The longitudinal speed of sound of ZnO (rock salt) and the pressure that delivers it

At what pressure does the longitudinal speed of sound of ZnO (rock salt) reach 6.906 km/s, to within 0.040 km/s? Calculations with PET-OMAD-S in UPET answer the question. The choice is limited, as the calculations can be carried out only at 0, 3, 6 and 12 GPa.

The opening run is made at 3 GPa and returns 6.561 km/s.

That is too low, and a single run does not show which way to go, so a second is made at 6 GPa. It gives 6.767 km/s.

The direction was right but the step too short, so the next run goes further, to 12 GPa, and yields 6.923 km/s.

This falls within the tolerance of the target, and the search ends after three runs.